**Ba2ZrTiO6 (P4/mmm): volume per atom against biaxial strain in the (001) plane**

The question is what biaxial strain in the (001) plane brings the volume per atom of Ba2ZrTiO6 (P4/mmm) to 13.7 Å³, give or take 0.1 Å³. It is settled by PBEsol calculations in VASP 6.6.1. The choice is restricted to -2.4, -1.2, 0, +1.2 and +2.4 %.

At −2.4 %, the first calculation gives 13.2 Å³. −1.2 % is tried next because the value so far is too low and stretching a crystal usually gives it more volume. The result is 13.4 Å³.

Still short of the target, so the search continues in the same direction to +1.2 %, giving 13.9 Å³. On a linear estimate the target lies at about +0.2 %. The nearest setting that can be used is 0 %. It gives 13.7 Å³. The result is within the tolerance. The search is complete after four runs.